The question here is at which biaxial strain in the (0001) plane the mean nearest-neighbour distance of ZnGeN2 (R3m) reaches 1.8662 Å, within 0.0010 Å. It is answered with PBEsol calculations in Quantum ESPRESSO 7.5. Calculations for this entry are available only at -1.6, -0.8, 0, +0.8 and +1.6 %.

The search begins at 0 %, where the result is 1.8723 Å. Given that stretching a crystal usually moves its atoms apart, a result that is too high calls for a move toward -1.6 %. The run there gives 1.8605 Å. By a linear estimate from the last two runs, the target should lie near -0.83 %. Using the closest available setting, -0.8 %, gives 1.8663 Å. The target of 1.8662 Å is met at -0.8 %, where the value is 1.8663 Å, after three runs in total.